For ZnNiCu2 (P4/mmm), the biaxial strain in the (001) plane is sought at which its mean nearest-neighbour distance comes to 2.477 Å, within 0.003 Å, by means of PBEsol calculations performed with the unnamed code. Calculations are available only at -1, 0, +1 and +2 %, so the answer can be given only in terms of these settings.

The first run, at 0 %, gives 2.502 Å. The present value is too high. Given that stretching a crystal usually moves its atoms apart, the appropriate step is towards −1 %, and the run at that setting returned 2.477 Å. No further calculation is required, as this result already lies within the tolerance.